For Ta3Nb2C5 (R-3m), we look for the biaxial strain in the (0001) plane that gives a mean nearest-neighbour distance of 2.224 Å within 0.001 Å. Each run is a calculation with PBEsol in VASP. Calculations can be carried out only at the following settings: -1, -0.5, 0, +0.5 and +1 %.

A first calculation is made at -1 %. The result is 2.210 Å.
It is known that stretching a crystal usually moves its atoms apart. With the present value too low, the search therefore continues with 0 %, and the result is 2.219 Å.
A linear estimate from the last two runs places the target near +0.56 %. We therefore run at +0.5 %, the closest setting available, and obtain 2.224 Å.
The result falls within the tolerance, and the search stops after three runs.